For LaPd5 (P6/mmm), the biaxial strain in the (0001) plane was sought at which the in-plane stress equalled 3.136 GPa to within 0.700 GPa. The runs used SCAN in VASP. Runs were possible only at the following settings: -3, -1.5, +1.5 and +3 %.

The search began at +3 %, which gave 5.291 GPa. Because more stretching needs more tensile stress, a result that was too high indicated which side to search next. The workflow ran -1.5 % and obtained -3.899 GPa. Following a straight line through the last two points, the target was expected at about +1.9 %. The next run, at +1.5 %, gave 2.810 GPa. With the result within the tolerance around the target of 3.136 GPa, the search was complete after three runs.